**Which of the crystals of space group P3m1 has the wanted bulk modulus**

The question is which of the 11 crystals of space group P3m1 reaches a bulk modulus of 152.44 GPa within 8.00 GPa. Each candidate gets its own calculation with SevenNet-0 in SevenNet.

Earlier calculations give the mean nearest-neighbour distance for each candidate. They are listed below.

| candidate | mean nearest-neighbour distance (Å) |
|---|---|
| Al2In4Sb5As | 2.74 |
| YTlAgAuO4 | 2.13 |
| MgNiO2 | 2.11 |
| HfWN | 2.22 |
| ZrWN | 2.22 |
| Al6NiCuPt2 | 2.48 |
| TiWN | 2.08 |
| MgZn5Se3S3 | 2.42 |
| AlCoCu | 2.51 |
| EuSnAsN | 2.42 |
| HfTiSO | 2.30 |

Earlier results on crystals of space group P3m1 give a trend. Where the mean nearest-neighbour distance is larger, the bulk modulus is mostly lower. The choice of candidate follows it.

The first calculation, for TiWN, gives 283.55 GPa. Since this exceeds the target, the search moves to a larger mean nearest-neighbour distance. MgZn5Se3S3 has 2.42 Å and gives 59.34 GPa. By a straight line through the last two results, the target lies near a mean nearest-neighbour distance of 2.28 Å. HfTiSO comes closest among the rest (2.30 Å) and gives 99.79 GPa. A straight line through the last two results puts the target at a mean nearest-neighbour distance of about 2.14 Å. Of the candidates left, YTlAgAuO4 is closest, at 2.13 Å. It gives 93.40 GPa. The rule of thumb fails for YTlAgAuO4, since the result moved away from the target. More than the mean nearest-neighbour distance plays a role. The search goes on. To bring the value up, we move to MgNiO2, whose mean nearest-neighbour distance of 2.11 Å is smaller. Its result is 154.90 GPa. This crystal matches the target. The search ends after five runs.